This brief looks for the share of As replaced by P at which AlGaIn2As4 (Pmm2) has a lattice parameter a of 4.0680 Å, to within 0.0070 Å. The calculations use PBE+D3 and are run with CP2K. For reference, the available settings are 0, 25, 50, 75 and 100 %, and no others.

The search starts at 100 %, with a result of 4.0238 Å. Since the first run already used the outermost setting and fell short, only one side of the range is left to try. With 50 %, the value comes out at 4.0903 Å. A linear estimate from the last two runs puts the target near 67 %. The closest setting that can be used is 75 %, and it gives 4.0728 Å. The result meets the target within the tolerance, which ends the search after three runs.